We look among 11 crystals of space group Cm for one with an effective electron mass of 0.29 mₑ, to within 0.03 mₑ. Each candidate is calculated separately with PBEsol in GPAW.

The band gaps of the candidates, known from earlier calculations, are as follows:

<table>
<tr><th>candidate</th><th>band gap (eV)</th></tr>
<tr><td>Al2InSb3</td><td>0.65</td></tr>
<tr><td>ZnCd6S7</td><td>1.06</td></tr>
<tr><td>Mg5PbSe4S2</td><td>1.58</td></tr>
<tr><td>Mg6BiAs3</td><td>0.40</td></tr>
<tr><td>Mg3Pb3Se2S4</td><td>0.84</td></tr>
<tr><td>Y3Sc2InN6</td><td>0.62</td></tr>
<tr><td>Zn3CdTe4</td><td>1.00</td></tr>
<tr><td>Ta2BiPS4O4</td><td>2.06</td></tr>
<tr><td>Ba3HfAl2O8</td><td>2.69</td></tr>
<tr><td>Cs6ZnSnS6</td><td>1.94</td></tr>
<tr><td>HfCd2SnO6</td><td>1.49</td></tr>
</table>

Earlier results for crystals of space group Cm show that those with a larger band gap mostly have a larger effective electron mass. We use this to guide the choice of the next candidate.

Run 1: ZnCd6S7, giving 0.12 mₑ. Since the value is too low, the next choice is Mg5PbSe4S2, whose band gap of 1.58 eV is larger. It yields 1.99 mₑ. Since the value is too high, the next choice is HfCd2SnO6, whose band gap of 1.49 eV is smaller. It yields 0.27 mₑ. This is close enough to the target, and the search among the candidates ends here after three runs.